The biaxial strain in the (110) plane at which the in-plane stress of ScSb (rock salt) equals 0.67 GPa within 0.10 GPa is sought. Calculations are carried out with PBEsol in GPAW. Runs are possible at the following settings only: -1, -0.5, +0.5 and +1 %.

A first calculation at -0.5 % yields -0.67 GPa.

Because more stretching needs more tensile stress and the current value is too low, +0.5 % is chosen for the next run. It yields 0.65 GPa. The target is thereby met within the tolerance, so no further runs are made.